Among 10 crystals that contain zinc, one with a band gap of 0.688 eV (within 0.090 eV) is sought. Candidates are calculated one after the other with LDA in CP2K. Prior to these calculations, the geometries were relaxed using another method, r2SCAN. Values of mean atomic mass are known in advance for all candidates and are shown below.

<table>
<tr><th>candidate</th><th>structure</th><th>mean atomic mass (u)</th></tr>
<tr><td>ZnSn2PbO6</td><td>R3</td><td>60.6</td></tr>
<tr><td>Mg3Zn3Al4N8</td><td>C2</td><td>27.2</td></tr>
<tr><td>ZnCu2GeTe4</td><td>I-4</td><td>96.9</td></tr>
<tr><td>ZnS</td><td>wurtzite</td><td>48.7</td></tr>
<tr><td>MgZnO2</td><td>P4mm</td><td>30.4</td></tr>
<tr><td>Zn4TeSe2S</td><td>Pmm2</td><td>72.4</td></tr>
<tr><td>CsZnAs3O6</td><td>R3</td><td>47.2</td></tr>
<tr><td>ZnCu2GeSe4</td><td>I-4</td><td>72.6</td></tr>
<tr><td>Zn6Te5S</td><td>P-4m2</td><td>88.5</td></tr>
<tr><td>Zr2Zn4SiGeN8</td><td>P1</td><td>41.0</td></tr>
</table>

Previous results on crystals that contain zinc were used as a guide. For these, a higher mean atomic mass has mostly been accompanied by a smaller band gap.

1. For ZnS, taken as the first candidate, 1.919 eV is obtained.
2. To bring the result down, ZnCu2GeSe4 was tried, having a higher mean atomic mass of 72.6 u. It gives 0.000 eV.
3. From a straight line through the two most recent results, a mean atomic mass of about 64.0 u is expected to meet the target. ZnSn2PbO6, with 60.6 u, is nearest among those left and yields 0.721 eV.

This is therefore the crystal that was being looked for, with the target of 0.688 eV met within tolerance.